For Mo4Se7S (single layer), the mean nearest-neighbour distance is to be brought to 2.479 Å, within 0.001 Å, by choosing the biaxial strain in its plane. Calculations with PBEsol in GPAW at different settings settle the question. Calculations are available only at -1, 0, +1 and +2 %, so the answer has to be chosen from among these settings.

The first run, at 0 %, gives 2.472 Å.

We know that stretching a crystal usually moves its atoms apart. With the value so far too low, this tells us to continue with +1 %, and that run yields 2.479 Å. With this result inside the tolerance, the search is finished.